**The bulk modulus of crystals of space group P-6m2 that contain selenium and the search for a specified value**

Among 8 crystals of space group P-6m2 that contain selenium, one with a bulk modulus within 0.30 GPa of 45.41 GPa is sought. Calculations are performed with rev-vdW-DF2 in VASP for a single candidate at a time.

The volume per atom of each candidate is known from earlier calculations and is listed below.

| candidate | volume per atom (Å³) |
|---|---|
| WMoTe2Se2 | 22.856 |
| CrWSe4 | 19.733 |
| MoTeSe | 22.795 |
| CrMoSe4 | 19.679 |
| WMo3Te6Se2 | 24.097 |
| WMoSe2S2 | 19.190 |
| WMoSe4 | 20.552 |
| WSnSe4 | 23.096 |

For crystals of space group P-6m2 that contain selenium, earlier results indicate that the bulk modulus is mostly lower where the volume per atom is larger. This trend is used to choose the next candidate. The first candidate is WSnSe4, with a calculated bulk modulus of 38.09 GPa. Since the result is too low, the search moves to a smaller volume per atom. The candidate WMoSe4, whose volume per atom is 20.552 Å³, gives 49.98 GPa. The value is above the target. A larger volume per atom is therefore sought, and MoTeSe (22.795 Å³) is calculated next, giving 45.26 GPa. This result matches the target within the tolerance, so the crystal is the one being looked for. The search required three runs.